Looking among 14 cadmium vacancies for a defect formation energy of 0.9 eV within 0.1 eV. Defect formation energy is calculated for one candidate at a time, with PET-OMAD-S in UPET.

The maximum shift of a host atom of each candidate is known from earlier calculations.

| candidate | crystal structure | defect | max. shift of a host atom (Å) |
|---|---|---|---|
| MgCd4Te4Se | Cm | Cd vacancy (site 2 of 4), cell of 29 atoms | 0.38 |
| Ti4AlCdC2 | P-6m2 | Cd vacancy, cell of 31 atoms | 0.03 |
| MgCdSeS | Pmm2 | Cd vacancy, cell of 31 atoms | 0.87 |
| Zn3BeCd4Te8 | Pm | Cd vacancy (site 4 of 4), cell of 31 atoms | 0.37 |
| Zn5Cd5Te8S2 | Cm | Cd vacancy (site 4 of 5), cell of 39 atoms | 0.32 |
| CdRh2Sn | Heusler | Cd vacancy, cell of 31 atoms | 0.07 |
| Cd2SeS | P3m1 | Cd vacancy (next to 3 S and 1 Se), cell of 35 atoms | 0.23 |
| Cd3HgSe4 | P-43m | Cd vacancy, cell of 31 atoms | 0.26 |
| CdHg2Te3 | P3m1 | Cd vacancy, cell of 23 atoms | 0.38 |
| CdAg3 | P6_3/mmc | Cd vacancy, cell of 23 atoms | 0.05 |
| Cd3Te2Se | Pm | Cd vacancy (site 6 of 6), cell of 23 atoms | 0.27 |
| ZnCdHgTe3 | Imm2 | Cd vacancy, cell of 29 atoms | 0.38 |
| Zn2Cd2SeS3 | P3m1 | Cd vacancy (next to 1 S and 3 Se), cell of 31 atoms | 0.34 |
| Zn5Cd | P-6m2 | Cd vacancy, cell of 23 atoms | 0.13 |

Earlier results for cadmium vacancies show that those with a larger maximum shift of a host atom mostly have a higher defect formation energy. This guides the choice.

Start with the Cd vacancy in CdHg2Te3. Its defect formation energy is 2.2 eV. The result is too high, so the Cd vacancy in CdRh2Sn follows, its maximum shift of a host atom smaller at 0.07 Å. Result 0.9 eV. Done: the Cd vacancy in CdRh2Sn gives 0.9 eV, in two runs.